For MgCdGe2P4 (I-4), the question is which biaxial strain in the (001) plane brings the minimum direct gap to 1.44 eV, within 0.01 eV. Runs with PBEsol in GPAW 26.7.0 settle it. For this question the available settings are -2.4, -1.2, 0, +1.2 and +2.4 %, and the answer must be drawn from among them.

At 0 %, the starting point, the result is 1.35 eV. The value is too low. Since one run alone does not show which way to go, we make a second at −2.4 %, which gives 1.48 eV. A straight line through the last two runs reaches the target at about −1.7 %. The nearest setting available is −1.2 %, which gives 1.45 eV. This lies within the tolerance of the target, so the search ends after three runs.